We wish to determine the biaxial strain in the (010) plane for which Na2CaSnO4 (C2/m) has a density of 4.26 g/cm³, allowing a tolerance of 0.01 g/cm³. Each trial is a calculation with PBEsol, carried out in Quantum ESPRESSO 7.5. Only the settings -1.6, -0.8, 0, +0.8 and +1.6 % may be used for runs. Intermediate values are not accessible.

The first run, at -0.8 %, gives 4.43 g/cm³. We know from physics that stretching a crystal usually lowers its density. With the present value too high, the appropriate next setting is +0.8 %, and the calculation there gives 4.31 g/cm³. A straight line through the last two runs reaches the target at about +1.47 %. The nearest available setting is +1.6 %, which gives 4.26 g/cm³. This agrees with the target within the tolerance, and the search concludes.